Sought: the share of Ag replaced by K that gives AgCl (rock salt) a bulk modulus of 44 GPa, within 2 GPa. All runs were made with PBEsol in VASP 6.6.1. No settings other than 0, 25, 50, 75 and 100 % were considered in the calculations.

At 75 %, the first run yields 24 GPa. The value is too low. Since one run does not show which way to go, a second run is made at 25 %. It gives 43 GPa. The target 44 GPa is thereby reached within the tolerance, and no further runs were made.